## Looking through point defects in crystals that contain arsenic for a suitable change in volume per atom

The task is to find which of 11 point defects in crystals that contain arsenic comes to a change in volume per atom of 2.58 %, allowing 0.10 %. The candidates are calculated with r2SCAN in VASP, one at a time. For each candidate, the distance to the site's neighbours has been calculated before, and the values are given in the table below.

| candidate | crystal structure | defect | mean distance to neighbours (Å) |
|---|---|---|---|
| TaWAs2 | Pmm2 | 12.5% Nb | 2.599 |
| MgGa2SnAs4 | I-42m | Tl-doped, cell of 32 atoms | 2.677 |
| V6SiAs | Pm-3 | Ge-doped, cell of 32 atoms | 2.643 |
| In6As3P2N | P3m1 | 16.7% Ge | 2.662 |
| Al4BAs5 | R3m | Mg-doped, cell of 30 atoms | 2.534 |
| AlGa3SbAs3 | Pmm2 | Si-doped, cell of 32 atoms | 2.410 |
| Al3Sb2As | P3m1 | Se-doped, cell of 36 atoms | 2.578 |
| SrAgAs | P6_3/mmc | 25% Cd | 2.655 |
| AlGaInAs3 | Pm | Zn-doped, cell of 24 atoms | 2.466 |
| BaRh2As2 | I4/mmm | 10% Ru | 2.411 |
| In4SbAs2N | Pmm2 | 12.5% C | 2.205 |

Previous results for point defects in crystals that contain arsenic indicate that the change in volume per atom is mostly larger where the distance to the site's neighbours is larger. This relation guided the search.

1. Starting with BaRh2As2 with 10% Ru, the change in volume per atom comes out as 0.08 %.
2. This is too low, so the next candidate has a larger distance to the site's neighbours: SrAgAs with 25% Cd, with 2.655 Å. It gives 2.53 %.

This result is close enough to the target of 2.58 %, so the search ends with this crystal after two runs.